We look for the share of Si replaced by In at which the distance to the site's neighbours of NiPtSi2 (Pmn2_1) reaches 2.54 Å, within 0.01 Å, and answer this with PBE calculations in CP2K 2026.2. We restrict the search to 0, 6.25, 12.5 and 25 %, since the setup allows runs at these settings only.

We begin with a run at 6.25 %, which gives 2.70 Å.

Too high so far. To learn which way to go, we add a run at 12.5 %, which gives 2.72 Å.

The direction is wrong, so the next run is at 0 %, on the opposite side. It yields 2.54 Å.

The result matches 2.54 Å within the tolerance, and the search stops after three runs.